We want to find the biaxial strain in its plane at which NiSb2Te4 (single layer) has a work function of 4.40 eV, to within 0.01 eV, using PBEsol calculations in GPAW. The geometries used here come from an earlier relaxation with PBE. Calculations are available only at the following settings: 0, +1, +2 and +3 %.

The search opens with a run at 0 %, which gives 4.32 eV. The opening run was placed at the edge of the range of settings. Its result fell short of the target, which leaves only the settings on one side to explore. Moving to +1 % gives 4.36 eV.

A straight line through the last two runs reaches the target at about +2.0 %. The nearest available setting is +2 %, which gives 4.40 eV. Since this agrees with 4.40 eV within the tolerance, the search is complete after three runs.